Calculations with VASP at the r2SCAN+rVV10 level were carried out candidate by candidate to find which of 13 arsenic-doped crystals has a maximum gap near the Fermi level of 0.942 eV within 0.030 eV. Table entries below give the distance to the site's neighbours of each candidate as known from earlier calculations.

| candidate | crystal structure | defect | mean distance to neighbours (Å) |
|---|---|---|---|
| PbSe | rock salt | As-doped, cell of 32 atoms | 2.9776 |
| SnS2 | CdI2 type | As-doped, cell of 27 atoms | 2.5112 |
| SnBiSbSe4 | R3m | As-doped, cell of 28 atoms | 2.9615 |
| WTe2 | P6_3/mmc | As-doped, cell of 24 atoms | 2.5238 |
| MoTeS | P-6m2 | As-doped, cell of 24 atoms | 2.5634 |
| Ge2Bi2Te5 | P-3m1 | As-doped, cell of 36 atoms | 2.9053 |
| WMoSe2S2 | P-6m2 | As-doped, cell of 24 atoms | 2.5348 |
| Sc2Ge2Te5 | P-3m1 | As-doped, cell of 36 atoms | 2.7445 |
| W2Te2SeS | P3m1 | As-doped, cell of 24 atoms | 2.5369 |
| Al4C3 | R-3m | As-doped, +1.5% biaxial strain in the (0001) plane, cell of 28 atoms | 2.3157 |
| GeSb2Se4 | – | As-doped, sheet, cell of 28 atoms | 2.7090 |
| Sc4GeTe7 | P-3m1 | As-doped, cell of 36 atoms | 2.8445 |
| SnSb2Te2Se2 | R3m | As-doped, cell of 28 atoms | 2.7634 |

Earlier results for arsenic-doped crystals show that those with a larger distance to the site's neighbours mostly have a smaller maximum gap near the Fermi level. This guides the choice among the candidates.

1. The search starts with As-doped GeSb2Se4, which yields a maximum gap near the Fermi level of 0.560 eV.
2. The value lies below the target, and the next candidate, As-doped SnS2, has a smaller distance to the site's neighbours of 2.5112 Å. It yields 0.949 eV.

This matches the target of 0.942 eV within the tolerance, so this crystal is the one in question.